### HfB2 (P6/mmm): finding the right biaxial strain in the (0001) plane for a target mean nearest-neighbour distance

We want the mean nearest-neighbour distance of HfB2 (P6/mmm) at 2.0704 Å, within 0.0020 Å, and need the biaxial strain in the (0001) plane that gets us there. Method: PBEsol, program: VASP. The available settings are limited to 0, +0.8, +1.6 and +2.4 %, and the answer must be sought among these.

The first run, at 0 %, gives 2.0354 Å. With the value too low and knowing that stretching a crystal usually moves its atoms apart, we step over to +0.8 %. That run gives 2.0467 Å. Going by a linear estimate, about +2.48 %. The nearest setting is +2.4 %, giving 2.0695 Å. That is within the tolerance, so the search stops here after three runs.

The table below collects the runs above, oldest first.

| strain (%) | mean nearest-neighbour distance (Å) |
|---|---|
| 0 | 2.0354 |
| 0.8 | 2.0467 |
| 2.4 | 2.0695 |